I search for the biaxial strain in the (10-10) plane that gives CdTe (wurtzite) a strain normal to the plane of 1.7 %, within 0.2 %. The runs use r2SCAN in VASP. I can run the calculations at -1.6, -0.8, +0.8 and +1.6 % and at no other settings.

Starting at +0.8 %, I get a value of -0.8 %. At this point the result is too low, and a crystal that is stretched in a plane usually gets thinner across it. That points to -1.6 %, and the run there gives 1.6 %. That result is close enough to 1.7 %, and the search ends after two runs.